I looked for the pressure at which the volume per atom of BaO (NiAs type) reaches 17.451 Å³, within 0.100 Å³, by calculating it with HSE06 in VASP. Only 0, 4, 8, 12 and 16 GPa can be used as settings.

At 0 GPa, the first calculation yields 20.403 Å³. The value so far is too high. Since pressure lowers the volume per atom, I moved to 8 GPa, which gave 18.660 Å³.

A linear estimate from the last two points gives about 13.5 GPa, so I chose the nearest available setting, 12 GPa. This yields 18.020 Å³. A straight line through the last two runs reaches the target at about 15.6 GPa. The nearest available setting is 16 GPa, which gives 17.483 Å³. This is within the tolerance of the target, so I stopped the search here.

All runs discussed above are listed in the table that follows, from first to last.

```
pressure (GPa)  volume per atom (Å³)
0                             20.403
8                             18.660
12                            18.020
16                            17.483
```